Which of 14 crystals of four elements has a phonon-limited resistivity at 300 K of 11.26 μΩ cm? A deviation of up to 2.00 μΩ cm is accepted. The phonon-limited resistivity at 300 K is computed with r2SCAN in the unnamed plane-wave code, for one crystal after another.

Earlier calculations provide the starting data. The table lists the Drude plasma energy for each candidate.

| candidate | structure | Drude plasma energy (eV) |
|---|---|---|
| SrCuAuGe2 | I-4m2 | 5.686 |
| In2Cu2SnSb | P-4m2 | 6.569 |
| TaWSi2Ge2 | Amm2 | 4.452 |
| ZrHfAsC | P3m1 | 3.471 |
| TiNbRuMo | F-43m | 5.805 |
| TiTaV2Ge2 | P4mm | 3.523 |
| GaAgPtRu | F-43m | 5.201 |
| TaW2CN2 | Cm | 4.520 |
| VMoSiC | P3m1 | 3.721 |
| Sr2NiCuP2 | P-6m2 | 3.391 |
| WMoGeC | P3m1 | 4.033 |
| RhIrWMo | Pmmm | 7.118 |
| SrCuAgGe2 | I-4m2 | 5.586 |
| TaW2CN2 | Amm2 | 4.308 |

Earlier results cover crystals of four elements. They show that a higher Drude plasma energy mostly comes with a lower phonon-limited resistivity at 300 K. The workflow uses this to pick candidates.

TiTaV2Ge2 is calculated first. It gives 24.34 μΩ cm. Since the value is too high, the next crystal needs a higher Drude plasma energy. WMoGeC has a Drude plasma energy of 4.033 eV. Its calculated value is 24.01 μΩ cm. The value exceeds the target. A crystal with a higher Drude plasma energy is chosen next: TaW2CN2 (Cm), at 4.520 eV. It gives 22.79 μΩ cm. This result is too high. The next candidate therefore has a higher Drude plasma energy. It is GaAgPtRu, with a Drude plasma energy of 5.201 eV. Its result is 19.98 μΩ cm. The result lies above the target. The search moves to a higher Drude plasma energy. The next candidate is SrCuAuGe2, with 5.686 eV. It yields 17.30 μΩ cm. The last two results define a straight line in Drude plasma energy. This line meets the target near 6.779 eV. In2Cu2SnSb is nearest to that, at 6.569 eV, and gives 11.30 μΩ cm. The target of 11.26 μΩ cm is met by this crystal. The search stops after six runs.